Using VASP with revPBE+D3(BJ), a series of runs is made to locate the biaxial strain in the (0001) plane at which the minimum optical phonon frequency of Li2BrCl (P3m1) matches 62.72 cm⁻¹ to within 0.50 cm⁻¹. Only the settings -1, 0, +1 and +2 % are available for these runs.

Starting at +1 % yields 58.82 cm⁻¹.

Since the result falls short of the target and one run alone cannot indicate the direction, a second run at +2 % is made. This gives 62.63 cm⁻¹. This is within tolerance of the target, so the search ends here.